# Matching a chosen shear modulus within crystals that contain oxygen

One at a time, 12 crystals that contain oxygen are calculated with PBEsol in SIESTA until one has a shear modulus of 107 GPa, within 4 GPa.

Earlier calculations give the formation energy of each candidate, as listed below.

```
candidate     structure  formation energy (eV/atom)
ZnGa4CdO8         F-43m                      −1.913
Ba2SrO3           P-3m1                      −2.838
CdPdO2             Pmna                      −0.813
LiAlO2             R-3m                      −2.860
WO2              rutile                      −2.039
Zn2Cd2GeSnO8       Pmm2                      −1.474
Zn4TeO7           F-43m                      −1.183
TiO2             rutile                      −3.237
PbSbAsO6           P312                      −1.346
ScInO3         P6_3/mmc                      −2.650
CrWO6            P4/mmm                      −1.839
SrHf2PbO6         Fm-3m                      −3.135
```

Earlier results for crystals that contain oxygen show that those with a higher formation energy mostly have a lower shear modulus. This guides the choice here, though the rule is drawn from crystals that contain oxygen only. PbSbAsO6 is calculated first and gives 49 GPa. Since the value is too low, ScInO3 is chosen for its lower formation energy of −2.650 eV/atom. Its result is 62 GPa. Below the target, so the search moves to a lower formation energy. TiO2, with −3.237 eV/atom, gives 109 GPa. Having found the crystal that meets the target, the search stops after three runs.